This search looked for a crystal among 10 crystals of space group P2/m with a degree of spin polarisation near the Fermi level of 63 %, within 3 %. The degree of spin polarisation near the Fermi level was computed one candidate at a time, with PBE in the unnamed code.

The following table lists the candidates with their mean atomic mass, which did not need to be calculated.

```
candidate  mean atomic mass (u)
Mn3FeSb4                   88.5
NaFe2S4                    37.6
MnFe2Co                    56.4
NaCr2S4                    36.5
CoCu                       61.2
Co2Cu                      60.5
Fe2NiPt                    91.4
Fe2NiAu                    91.8
MnFe2Ni                    56.3
LiCo2O4                    27.0
```

Earlier results showed a trend for crystals of space group P2/m: those with a higher mean atomic mass mostly had a lower degree of spin polarisation near the Fermi level. This guided which candidate was tried.

For the first candidate, NaFe2S4, the degree of spin polarisation near the Fermi level was 96 %. The value was too high. The next candidate therefore had a higher mean atomic mass: CoCu, with 61.2 u, which gave 60 %. This matched the target of 63 %, and the search was stopped.